The question is at which biaxial strain in the (100) plane the mean nearest-neighbour distance of SiSnC2 (P-4m2) reaches 2.005 Å, within 0.001 Å. It is answered by calculations with PET-OMat-S in UPET. At settings other than -1, -0.5, 0, +0.5 and +1 %, no runs could be done.

A first run is made at 0 %. It gives 1.996 Å.

The current result is too low, and stretching a crystal usually moves its atoms apart. This fixes the side on which the next setting is chosen. At +0.5 % the calculation gives 2.000 Å.

Drawing a straight line through the two most recent results gives an estimate of about +1.12 %. At the nearest available setting, +1 %, the value is 2.005 Å.

This lies within the tolerance, and the search ends after three runs.